At which pressure does the volume per atom of ScTa2AlO8 (P2) reach 10.29 Å³? We allow a tolerance of 0.03 Å³ and find the answer with LDA calculations in SIESTA 5.4.2. It helps to know from the start that runs are possible only at 0, 4, 8 and 12 GPa and at no setting in between.

To start, we run the calculation at 0 GPa. It gives 10.50 Å³. Let us use what we know from physics. The current value is too high, and pressure lowers the volume per atom. That points us toward 4 GPa, and the calculation gives 10.30 Å³. That result lies within the tolerance, and we can stop here. The search took two runs.